Searching among crystals of space group C2/m for a chosen bulk modulus

We seek a crystal with a bulk modulus of 66 GPa, within 5 GPa, among 9 crystals of space group C2/m. Each candidate is calculated in turn with PBEsol, using Quantum ESPRESSO.

The table below lists the mean nearest-neighbour distance for each candidate. These values come from earlier calculations.

| candidate | mean nearest-neighbour distance (Å) |
|---|---|
| Mg2ZnCdS4 | 2.572 |
| BaSrCd4As4 | 2.810 |
| Li2MgGeO4 | 1.963 |
| In2Si2O7 | 1.721 |
| CoSi | 2.303 |
| ScInN2 | 2.239 |
| Y2InCu3O6 | 1.916 |
| SrCa3O4 | 2.382 |
| Mg5ZnSe6 | 2.694 |

Among crystals of space group C2/m, a larger mean nearest-neighbour distance mostly goes with a smaller value of the bulk modulus, according to earlier results. The search uses this relation.

For the first candidate, Y2InCu3O6, the bulk modulus is 129 GPa.

Since the result is too high, a candidate with a larger mean nearest-neighbour distance is chosen. CoSi has a mean nearest-neighbour distance of 2.303 Å and gives 232 GPa.

The result for CoSi moved away from the target, against the rule of thumb. The mean nearest-neighbour distance is therefore not all that counts. The search goes on. Since the result is too high, a candidate with a larger mean nearest-neighbour distance is chosen. BaSrCd4As4 has a mean nearest-neighbour distance of 2.810 Å and gives 52 GPa.

Fitting a straight line through the last two results points to a mean nearest-neighbour distance of about 2.771 Å. Mg5ZnSe6 is the closest candidate left, at 2.694 Å, and gives 67 GPa.

This is the crystal that was looked for. No further candidate needs to be examined.